To find which of 12 crystals of three elements has an elastic constant C44 of 55.0 GPa within 3.0 GPa, I calculated the candidates one by one using UPET at the PET-OMAD-S level. I list below the volume per atom of the candidates, as known from earlier calculations.

```
candidate	volume per atom (Å³)
CaLiSn (P6_3/mmc)	25.45
NbV3C4 (Pm-3m)	9.40
Ge4SeS3 (R-3m)	19.62
Ti2AlW (P4_2/mmc)	15.59
LiCd2Pt (Heusler)	16.73
Nb6BiSb (Pm-3)	18.35
Al2GaN3 (P3m1)	10.79
TaNbW2 (P4/mmm)	16.53
Tl2PdSi2 (P-3m1)	21.36
TiZnN2 (P3m1)	10.45
In2Bi3Sb (P-6m2)	30.65
CaGa2Se4 (I-4)	25.44
```

For crystals of three elements, earlier results indicate that the elastic constant C44 is mostly lower where the volume per atom is larger. I chose the candidates accordingly.

1. A first calculation for TaNbW2 gave 60.0 GPa.
2. As the result was above the target, the next candidate needed a larger volume per atom. LiCd2Pt, with 16.73 Å³, gave 55.6 GPa.

This crystal is the one that was sought, and the search ended after two runs.